### Finding the biaxial strain in the (001) plane that gives ZrPt3Si3Ge (Pm) a target density

Here we search for the biaxial strain in the (001) plane that brings the density of ZrPt3Si3Ge (Pm) to 10.84 g/cm³ within 0.02 g/cm³, using PET-OMAD-S in UPET. We can only run the calculation at the following settings: -2, -1, 0, +1 and +2 %.

Our first calculation is at −1 %. It gives 11.08 g/cm³.

So far the result is too high. We know that stretching a crystal usually lowers its density, and this tells us which side to move to. The next setting is 0 %, and it gives 11.00 g/cm³.

A linear estimate from the last two runs puts the target near +2.0 %. We run at +2 %, the closest available setting, and get 10.85 g/cm³.

This is close enough to 10.84 g/cm³, so the search is complete after three runs.